**Setting the minimum direct gap of Sr2TiO4 (I4/mmm) by adjusting the shear strain between [110] and [001]**

The aim is to find the shear strain between [110] and [001] giving Sr2TiO4 (I4/mmm) a minimum direct gap of 2.533 eV, accurate to 0.004 eV. Each run is an SCAN calculation in VASP. For the structures, we used geometries relaxed with HSE06. The runs are restricted to 0, +1.5, +3 and +4.5 %. No other settings can be used.

Starting at 0 %, the result is 2.625 eV. The first run used the setting at one end of the range, and its value came out too high. That leaves only the settings on one side, so +1.5 % is tried next. It gives 2.606 eV.

Right direction, not far enough: the next run goes on to +3 % and gives 2.572 eV. The linear estimate based on the last two results is about +4.7 %, so the next run is at +4.5 %, the nearest available setting. It gives 2.535 eV. That is within the tolerance, and the search is complete.

All of the runs above are collected in the following table, in the order in which they were made.

\begin{tabular}{lr}
\hline
strain (\%) & minimum direct gap (eV) \\
\hline
0 & 2.625 \\
1.5 & 2.606 \\
3 & 2.572 \\
4.5 & 2.535 \\
\hline
\end{tabular}